Which of 8 crystals of 5 elements has a band gap of 5.5 eV, within 0.1 eV? The band gap is calculated for one candidate at a time with B3LYP in VASP. The structures used here had first been relaxed with LDA.

The table below gives the known mean atomic mass of every candidate.

```
candidate     structure  mean atomic mass (u)
ZrHfTeSO2          P2_1                  76.9
Cd2Hg2Te2SeS       Pmm2                 124.0
MgSc2ZnAl2O8       Imm2                  25.8
HfSiGeSnO8          P-1                  43.8
ScAlGaInO6           R3                  35.2
ScAlGa2In2N6         P1                  43.8
BaSrCuBrO2          R3m                  66.7
BaSrHfTiO6         Pmm2                  54.7
```

Among crystals of 5 elements, a higher mean atomic mass has mostly gone with a smaller band gap in earlier results, and the search uses this.

Starting with Cd2Hg2Te2SeS, we obtain a band gap of 1.0 eV. This is too low, so a crystal with a lower mean atomic mass is next: ScAlGaInO6, with 35.2 u. It gives 5.5 eV. Its value matches the target of 5.5 eV within the tolerance, so this is the crystal the search looked for.